Locating a target minimum direct gap among crystals that contain arsenic

The search concerns 14 crystals that contain arsenic, of which one with a minimum direct gap of 1.46 eV (within 0.07 eV) is wanted. Each minimum direct gap is calculated separately with LDA in Elk. The geometries were taken from an earlier relaxation with PBEsol. Values of the mean atomic mass are known for all candidates and are summarised below.

```
candidate              mean atomic mass (u)
KSnAs (P6_3mc)                        77.58
Al2SbAs (P3m1)                        62.66
CsMg4As2P (P4/mmm)                    51.37
AlBAs2 (P-4m2)                        46.91
Sr4As2O (I4/mmm)                      73.76
Ga2AsP (P3m1)                         61.34
AlInAs2 (R3m)                         72.91
GaAs (zinc blende)                    72.32
TiCoAs (half-Heusler)                 60.57
Al3As2P (Imm2)                        43.63
BAs (wurtzite)                        42.87
Al3As2P (P3m1)                        43.63
AlGaAsP (Pmm2)                        50.65
Al2GaAs3 (P3m1)                       58.08
```

The choice is guided by earlier results for crystals that contain arsenic, in which those with a higher mean atomic mass mostly have a smaller minimum direct gap.

The first candidate is Sr4As2O, for which a minimum direct gap of 1.12 eV is obtained. Too low a value is obtained, so the search moves to a lower mean atomic mass. For Al2SbAs, with 62.66 u, the result is 0.20 eV. Contrary to the rule of thumb, Al2SbAs gives a value further from the target, which shows that the mean atomic mass is not the only factor. The search goes on. As the value is too low, BAs is calculated next, its mean atomic mass being lower at 42.87 u. The result is 2.16 eV. From a linear estimate through the last two results, the target corresponds to a mean atomic mass of about 49.94 u. The closest remaining candidate is AlGaAsP, with 50.65 u, which yields 1.28 eV. With a straight line through the last two results, the target is placed at a mean atomic mass of about 49.06 u. Of the candidates left, AlBAs2 is nearest, at 46.91 u, and the result is 0.60 eV. For AlBAs2, the value departs from the target against expectation. Evidently more than the mean atomic mass matters, and further candidates are calculated. As the value is too low, Al3As2P (Imm2) is calculated next, its mean atomic mass being lower at 43.63 u. The result is 1.49 eV. The target is met by this crystal, so no further candidates are examined.